To find the crystal among 10 point defects in crystals that contain mercury whose change in volume per atom is -2.5 %, within 0.2 %, the candidates were calculated one by one with the unnamed code at the PBE level.

From earlier calculations, the distance to the site's neighbours is available for every candidate, as shown in the following table.

```
candidate,crystal structure,defect,mean distance to neighbours (Å)
MnHgSe2,Cm,"Cu-doped, cell of 32 atoms",2.4641
CdHgS2,R3m,"Li-doped, cell of 28 atoms",2.4556
HgCdSe2,Pmn2_1,12.5% Al,2.4570
CdHgTeSe,P3m1,"In-doped, cell of 36 atoms",2.7919
CdHg2Te2Se,P3m1,"Br-doped, cell of 24 atoms",3.1170
ZnHg2Te3,C2,"Ag-doped, cell of 24 atoms",2.7313
HgZnTe2,P-4m2,5% Bi,2.7832
HgS,wurtzite,"Cu-doped, cell of 36 atoms",2.3236
Cu2HgSnSe4,I-42m,12.5% Mn,2.5262
HgTe,P3_221,"Se-doped, cell of 24 atoms",2.5527
```

Among point defects in crystals that contain mercury, previous results suggest that when the distance to the site's neighbours is larger, the change in volume per atom is mostly larger too, so this relation was used to select candidates.

The search begins with Se-doped HgTe, for which the calculation gives -0.1 %. The value is above the target, so the search moves to a candidate with a smaller distance to the site's neighbours. This is Cu-doped HgS, whose distance to the site's neighbours is 2.3236 Å, and it gives -2.4 %. This value is sufficiently close to the target, so this crystal is the one the search was aiming for.